We searched for the share of Ga replaced by In at which the lattice parameter b of AlGa3P4 (Amm2) equals 7.86 Å to within 0.02 Å. All runs used PET-OMAD-S as implemented in UPET 0.3.1. The calculations are limited to 0, 33.3, 66.7 and 100 %.

The first run, at 66.7 %, gave 7.99 Å. The value was too high, but one run cannot show the direction. We therefore ran a second calculation at 33.3 % and obtained 7.87 Å. This meets the tolerance. In total, the search required two runs.